We ask what biaxial strain in the (0001) plane brings the minimum optical phonon frequency of W2Mo (CdI2 type) to 135.08 cm⁻¹, allowing a deviation of 1.00 cm⁻¹. The answer is sought through calculations with EAM in LAMMPS. The search is confined to the settings -1.5, 0, +1.5 and +3 %, since these are the only ones at which a run can be made.

We begin at 0 %, where the calculation gives 142.55 cm⁻¹. This is too high, and since a single run does not show which way to go, a second run is made at +3 %. It gives 132.31 cm⁻¹. A straight line through the last two runs reaches the target at about +2.2 %. The nearest available setting is +1.5 %, which gives 137.47 cm⁻¹. Between +1.5 % and +3 % there is no further setting to try, and neither of them brings the result within the tolerance of the target. The closest approach is that of +1.5 %, which gives 137.47 cm⁻¹. If the result varied linearly between the two, it would reach 135.08 cm⁻¹ at about +2.2 %.

A complete record of the runs, listed in the order of their execution, is given in the table below.

```json
[
  {"strain (%)": 0, "min. optical phonon at Γ (cm⁻¹)": 142.55},
  {"strain (%)": 3, "min. optical phonon at Γ (cm⁻¹)": 132.31},
  {"strain (%)": 1.5, "min. optical phonon at Γ (cm⁻¹)": 137.47}
]
```